**Solving for strain along [110] under uniaxial stress: the band gap of ZrO2 (P4_2/nmc)**

At which strain along [110] under uniaxial stress does the band gap of ZrO2 (P4_2/nmc) reach 5.486 eV, within 0.020 eV? HSE06 calculations in VASP answer this. Before these calculations, PBEsol relaxes the crystal structures. Only 0, +1.2, +2.4 and +3.6 % are available as settings for the runs.

At 0 %, the first calculation yields 5.727 eV.

The run at the extreme setting returns a value above the target. This leaves settings on one side only, and the next candidate there is +2.4 %. It yields 5.486 eV.

The result meets the target 5.486 eV within the tolerance, and we stop here after two runs.